Among 12 crystals that contain gallium, one with a volume per atom of 23.206 Å³, within 0.100 Å³, was sought. Candidates were calculated one after another with GFN1-xTB, using tblite 0.8.0. The mean atomic mass was already known for each candidate and is listed below.

| candidate | structure | mean atomic mass (u) |
|---|---|---|
| Ga4SbAs2P | R3m | 72.7 |
| AlGa3In2AsP5 | P1 | 58.0 |
| Ga2In2SbP3 | P3m1 | 73.0 |
| Al3GaBiAs3 | R3m | 73.1 |
| AlGa3SbAsP2 | R3m | 61.8 |
| Ga7Sb2As5 | R3m | 79.0 |
| AlGaInP3 | P1 | 50.7 |
| Ga4As3N | Cmmm | 64.7 |
| Al2Ga4As3P3 | P3m1 | 54.2 |
| Ga2InAs3 | P3m1 | 79.8 |
| Al3GaIn3As7 | R3m | 72.8 |
| Ga3As2P | P6_3mc | 65.0 |

The search was guided by a trend seen earlier for crystals that contain gallium: where the mean atomic mass was higher, the volume per atom was mostly larger as well.

First, AlGa3SbAsP2 was taken, giving a volume per atom of 23.712 Å³. The value lay above the target, so Al2Ga4As3P3, with a lower mean atomic mass (54.2 u), followed. It gave 22.626 Å³. From the last two results, a straight line gave a mean atomic mass of about 58.3 u for the target. AlGa3In2AsP5, at 58.0 u, was the nearest remaining crystal and gave 23.261 Å³. The result for AlGa3In2AsP5, 23.261 Å³, met the target, so no further candidates were calculated.